# Selecting, from films that contain cadmium, a crystal of given ionisation energy

The aim is to identify which of 10 films that contain cadmium has an ionisation energy of 4.0 eV, to within 0.1 eV. The ionisation energy is calculated with PBE+D4 in CP2K 2026.2, one candidate at a time. Previous calculations have established the mean nearest-neighbour distance of each candidate. The table below presents these values.

| candidate | crystal structure | film | mean nearest-neighbour distance (Å) |
|---|---|---|---|
| Cd2SbAs(010) | – | 8 Å, Sb at the surface | 2.6582 |
| Cd2HgSeS2(11-20) | P3m1 | 8.4 Å | 2.5296 |
| Cd3Se2S(110) | – | 13 Å, S at the surface | 2.5777 |
| ZnCdTe2(11-20) | P3m1 | 6.8 Å | 2.6719 |
| CaCdF4(11-20) | R-3m | 5.7 Å | 2.3179 |
| Cd2AsP(010) | – | 8 Å, P at the surface | 2.4672 |
| Cd3TeSe2(110) | – | 13 Å, Te at the surface | 2.6563 |
| CdSe(110) | zinc blende | 8.7 Å | 2.6185 |
| Cd2BiAs(010) | – | 8 Å, Bi at the surface | 2.7376 |
| CdAs(010) | – | 8 Å, As at the surface | 2.5742 |

The choice of candidates draws on earlier results for films that contain cadmium, which indicate that a larger mean nearest-neighbour distance mostly goes together with a lower ionisation energy.

For Cd3TeSe2(110), the first crystal considered, the ionisation energy comes out as 5.2 eV. Since the result exceeds the target, the next candidate is chosen with a larger mean nearest-neighbour distance. This is Cd2BiAs(010), with a mean nearest-neighbour distance of 2.7376 Å, and its calculation yields 4.0 eV. This crystal is therefore the one that was sought, and the search ends after two runs.